**Screening crystals of space group P-43m that contain arsenic for a wanted band gap**

Which of 12 crystals of space group P-43m that contain arsenic has a band gap of 0.57 eV, within 0.04 eV? To answer this, candidates are calculated one after another with PBEsol in VASP 6.6.1. Each candidate's mean atomic mass is known in advance and is given in the following table.

| candidate | mean atomic mass (u) |
|---|---|
| Nb4Fe4SbAs3 | 78.46 |
| GaB3As4 | 50.23 |
| Ga4AsN3 | 49.48 |
| Mg3SbAsP4 | 43.72 |
| Au4AsF | 146.97 |
| AlB3As4 | 44.89 |
| InB3As4 | 55.87 |
| Li4Zn4As3P | 45.42 |
| Mg4Ag4Sb3As | 80.74 |
| In4As3N | 87.26 |
| Li4Mg4BiAs3 | 46.56 |
| Li4Mg4As3P | 31.73 |

The choice was guided by earlier results for crystals of space group P-43m that contain arsenic, among which those with a higher mean atomic mass mostly have a smaller band gap.

We start with Au4AsF, which gives a band gap of 0.17 eV.

Too low, so a crystal with a lower mean atomic mass is tried: In4As3N, at 87.26 u, which gives 0.00 eV.

Contrary to the rule of thumb, the result for In4As3N is further from the target. This means the mean atomic mass is not all that counts, and another candidate is needed. Since the value is too low, the next candidate is Li4Zn4As3P, with a lower mean atomic mass of 45.42 u. Its result is 0.89 eV.

From a straight line through the last two results, the target should lie at a mean atomic mass of about 60.46 u. InB3As4, at 55.87 u, is the nearest of those left and gives 0.00 eV.

A straight line through the last two results puts the target at a mean atomic mass of about 49.18 u. Of the remaining candidates, Ga4AsN3 comes nearest (49.48 u), and it gives 0.00 eV.

The result is below the target, so we choose a crystal with a lower mean atomic mass, namely Li4Mg4BiAs3 (46.56 u). It gives 0.59 eV.

The result matches the target of 0.57 eV within the tolerance, so this crystal is the one sought.